## Films that contain titanium: looking for a chosen density of states near the Fermi level

Among 12 films that contain titanium, we want one whose density of states near the Fermi level comes to 1.31 states/eV per atom, within 0.03 states/eV per atom. Calculations run one candidate at a time with r2SCAN in the unnamed plane-wave code. Below is the mean nearest-neighbour distance of each candidate, as found in earlier calculations.

| candidate | crystal structure | film | mean nearest-neighbour distance (Å) |
|---|---|---|---|
| Ti4AlRu5(101) | P4/mmm | 6.0 Å | 2.437 |
| Ti3MnB2C2(100) | – | 9 Å, Mn at the surface | 1.968 |
| TiS(10-10) | NiAs type | 8.5 Å | 2.385 |
| Ti6NO2(11-20) | P-31m | 10.2 Å | 2.039 |
| TiWO4(100) | Pmma | 7.9 Å | 1.865 |
| Ti3Sn(10-11) | P6_3/mmc | 10.3 Å | 2.762 |
| TiGe2(100) | Fddd | 11.2 Å | 2.536 |
| TiV2C2(11-20) | – | 7 Å, Ti at the surface | 1.961 |
| Ti3Al2Mo(10-10) | P-3m1 | 11.6 Å | 2.671 |
| Zr3TiN2(010) | Amm2 | 7.7 Å | 2.165 |
| TiW(010) | Cmmm | 11.3 Å | 2.688 |
| MgTi(110) | CsCl type | 9.4 Å | 2.782 |

To pick the next candidate, it helps that in earlier results for films that contain titanium, those with a larger mean nearest-neighbour distance mostly had a higher density of states near the Fermi level.

The first candidate is TiS(10-10), and its density of states near the Fermi level comes out as 1.06 states/eV per atom. That is too low, so a crystal with a larger mean nearest-neighbour distance is next: TiW(010), whose mean nearest-neighbour distance is 2.688 Å. It gives 1.30 states/eV per atom. With that, the crystal we were after is found, after two runs.